**The minimum direct gap of crystals that contain mercury: a search for a set value**

We search among 13 crystals that contain mercury for one with a minimum direct gap of 0.67 eV. A difference of 0.04 eV is allowed. Each candidate is calculated in turn with LDA in FLEUR MaX-R8.1. Before these calculations, all structures had been relaxed with PBE+D3(BJ). The table gives the known mean atomic mass of each candidate.

```json
[
  {"candidate": "ZnHg2Se3 (C2)", "mean atomic mass (u)": 117.2},
  {"candidate": "HgO (P3_221)", "mean atomic mass (u)": 108.3},
  {"candidate": "MgHgBr4 (P-4m2)", "mean atomic mass (u)": 90.8},
  {"candidate": "TiHgCl2O2 (Pmm2)", "mean atomic mass (u)": 58.6},
  {"candidate": "MgHgI4 (P-4m2)", "mean atomic mass (u)": 122.1},
  {"candidate": "HgSe (P3_221)", "mean atomic mass (u)": 139.8},
  {"candidate": "CdHgI4 (P-4m2)", "mean atomic mass (u)": 136.8},
  {"candidate": "ZnHg2Te3 (C2)", "mean atomic mass (u)": 141.6},
  {"candidate": "HgF2 (rutile)", "mean atomic mass (u)": 79.5},
  {"candidate": "HgPb2I6 (P3m1)", "mean atomic mass (u)": 152.9},
  {"candidate": "MgHgCl4 (P-4m2)", "mean atomic mass (u)": 61.1},
  {"candidate": "HgS (P3_221)", "mean atomic mass (u)": 116.3},
  {"candidate": "HgO (Pnma)", "mean atomic mass (u)": 108.3}
]
```

The mean atomic mass helps us here. In earlier results for crystals that contain mercury, crystals with a higher mean atomic mass mostly had a smaller minimum direct gap.

We begin with HgO (P3_221) and obtain 1.25 eV. Too high. We need a higher mean atomic mass, so we take ZnHg2Te3 (141.6 u). It gives 0.66 eV. So this is the crystal we were looking for.